### Finding a target bulk modulus among crystals that contain oxygen

Here is how I searched the 11 crystals that contain oxygen for one with a bulk modulus of 121 GPa, to within 4 GPa. Each bulk modulus was calculated separately with MACE-MPA-0 in MACE.

The table below lists the formation energy of each candidate, taken from earlier calculations.

| candidate | structure | formation energy (eV/atom) |
|---|---|---|
| Y4PClO4 | P2/m | −3.10 |
| Na6IClO2 | P4/mmm | −1.46 |
| Ba4TaNbAl2O12 | I4/mmm | −3.02 |
| Sc2Ga2SiO8 | C2/m | −2.80 |
| LuGaAg2O4 | P1 | −1.89 |
| CsAsO2 | P6_3/mmc | −0.97 |
| Ba3ZrHfO7 | I4mm | −3.33 |
| CsPd2O3 | R-3m | −0.89 |
| ZnSiO3 | Cm | −2.12 |
| BaMgC2O6 | R-3m | −2.33 |
| KScTi2O6 | Fm-3m | −2.81 |

Since earlier results for crystals that contain oxygen show that a higher formation energy mostly comes with a lower bulk modulus, I let this guide the choice.

1. My first choice was ZnSiO3, and its bulk modulus turned out to be 97 GPa.
2. Since the result was below the target, I moved to BaMgC2O6, with a lower formation energy of −2.33 eV/atom, and got 68 GPa.
3. The rule of thumb failed for BaMgC2O6, whose result lay further from the target, so the formation energy alone does not settle it. The search continued from that point. To bring the value up, the next candidate needed a lower formation energy, so I took Ba3ZrHfO7 (−3.33 eV/atom), which gave 123 GPa.

That makes this crystal the one being looked for, and the search stops here.